For GeBi2Te2Se2 (R-3m), the goal is a density of 7.6 g/cm³ within 0.1 g/cm³, and r2SCAN+rVV10 calculations in VASP are used to find the pressure that achieves it. Because the runs could be performed only at 0, 2, 4 and 6 GPa, the search for the wanted value is restricted to these settings.

At 6 GPa, the initial run gives 8.4 g/cm³. The value so far was too high. Because pressure raises the density, the next run used 2 GPa, which gave 7.9 g/cm³. Following a linear estimate of about -0.4 GPa from the last two runs, we take the closest available setting, 0 GPa, which gives 7.6 g/cm³. The result falls within the tolerance, which ends the search after three runs.